Candidates are taken from 11 films that contain germanium and calculated one by one with VASP at the PBE level, until one has a net spin moment per atom within 0.030 μB of 0.756 μB. The calculations use structures previously relaxed with PBEsol. Values of the density of states near the Fermi level, known from earlier calculations, are:

| candidate | crystal structure | film | DOS within 0.2 eV of the Fermi level (states/eV per atom) |
|---|---|---|---|
| Co3Ru3Si3Ge2Sn(100) | – | 14 Å, Sn at the surface | 0.5 |
| MnAlGe(100) | P4/nmm | 5.8 Å | 0.8 |
| Mn2SiGe(100) | P2_1 | 13.7 Å | 0.6 |
| Fe3Ni3Ge2(111) | – | 8 Å, Ni at the surface | 1.1 |
| Mn2AlInGe2(001) | – | 12 Å, In at the surface | 0.5 |
| Co3Ru3Si3Ge2Pb(100) | – | 14 Å, Pb at the surface | 0.6 |
| Fe3Os3Ge2(111) | – | 8 Å, Os at the surface | 1.1 |
| Fe3Pt3Ge2(111) | – | 8 Å, Pt at the surface | 0.7 |
| BeCoNiGe(110) | F-43m | 5.8 Å | 0.5 |
| CoRuSiGe(100) | P2_1 | 13.9 Å | 0.6 |
| Co3PdRu3Si3Ge2(100) | – | 14 Å, Pd at the surface | 0.7 |

The choice of the next candidate follows a trend seen in earlier results for films that contain germanium: a higher density of states near the Fermi level mostly comes with a larger net spin moment per atom.

For Co3Ru3Si3Ge2Pb(100), the first candidate, the calculation gives 0.075 μB. Since the value is below the target, Fe3Ni3Ge2(111) is chosen for its higher density of states near the Fermi level (1.1 states/eV per atom). Result: 0.913 μB. This is too high, so a crystal with a lower density of states near the Fermi level is next: MnAlGe(100), with 0.8 states/eV per atom. It gives 0.740 μB. Search complete: this crystal meets 0.756 μB.